The aim was a lattice parameter a of 5.77 Å for CdS (zinc blende), within 0.01 Å, by adjusting the pressure. All runs were PBE calculations in CP2K 2026.2. The set-up only allows runs at 0, 2, 4 and 6 GPa, so I can't check any intermediate values.

To begin with I did a run at 0 GPa and got 5.95 Å.

So far the value had come out too high. As pressure usually shortens the lattice parameters, the sensible next step was 4 GPa, and that run gave 5.82 Å.

A straight line through the last two runs reaches the target at about 5.5 GPa. The nearest available setting is 6 GPa, which gave 5.77 Å.

That falls within the tolerance, so no further runs were needed.